Our question concerns Al2CoCu (R3m): what biaxial strain in the (10-10) plane brings its mean nearest-neighbour distance to 2.522 Å, give or take 0.002 Å? To find out, we run MACE-MPA-0 calculations in MACE 0.3.16. For this task, the runs have been set up at 0, +1, +2 and +3 % and at no other settings.

The first calculation, at 0 %, yields 2.512 Å.

Since the value is too low and stretching a crystal usually moves its atoms apart, there is no need to test settings on the other side. The next run, at +1 %, produces 2.523 Å. That is close enough to the target of 2.522 Å, and the search stops after two runs.